At which pressure does the density of Mg3Zn3Cd2O8 (Cm) reach 5.408 g/cm³, within 0.020 g/cm³? Runs with r2SCAN in VASP 6.6.1 answer this. Runs are restricted to 0, 3, 6 and 12 GPa, and the search is confined to these settings.

First, 0 GPa: the run gives 5.001 g/cm³. It is known that pressure raises the density. Because the current value is too low, the next run used 6 GPa and obtained 5.222 g/cm³. A linear estimate puts the target at roughly 11.0 GPa, so the next run is at 12 GPa, the closest setting. It gives 5.418 g/cm³. That result is within the tolerance, and the search stops after three runs.